One at a time, candidates from 8 crystals of space group R3m that contain nitrogen are calculated with r2SCAN in the unnamed code until one shows a minimum direct gap of 2.61 eV, within 0.06 eV. The structures entering these calculations are those obtained earlier by relaxation with PBEsol.

The search can draw on the mean atomic mass of each candidate, already known and given in the table below.

```
candidate   mean atomic mass (u)
ZrSi2N4                     29.1
AlGa4N5                     37.6
Si2GeN4                     26.4
HfGeN2                      69.8
Sc2GaIn2N5                  45.9
HfSi2N4                     41.5
GaIn3N4                     58.8
ZrHf2N4                     72.0
```

Among crystals of space group R3m that contain nitrogen, a higher mean atomic mass has mostly gone together with a smaller minimum direct gap in earlier results, and the choice of candidates follows this trend.

The search starts with GaIn3N4, which gives 0.15 eV. Since the value is too low, Si2GeN4 is chosen next for its lower mean atomic mass of 26.4 u. It yields 3.21 eV. The last two results, joined by a straight line, point to a mean atomic mass of about 32.8 u. The next candidate is ZrSi2N4, whose mean atomic mass of 29.1 u comes closest, and it gives 2.62 eV. This crystal is therefore the one sought, and the search ends.